The thickness of a hydrogen-capped film with (11-20) faces is adjusted until the band gap of SiGe (P-3m1) lies within 0.050 eV of 0.920 eV. Each run uses PBE as implemented in CP2K. The calculations are available only at the following settings: 5.9, 7.9, 9.9 and 11.9 Å.

The search begins at 5.9 Å, which gives 1.943 eV. The first run was made at an extreme setting. Its result was too high. This left only the settings on one side as candidates. The next choice was 7.9 Å, which gave 1.435 eV. The change was in the right direction but insufficient. The search continues at 9.9 Å, which yields 1.126 eV. The direction was correct, but the step was too short. At 11.9 Å, the result is 0.936 eV. This value is within the tolerance. The search ends after four runs.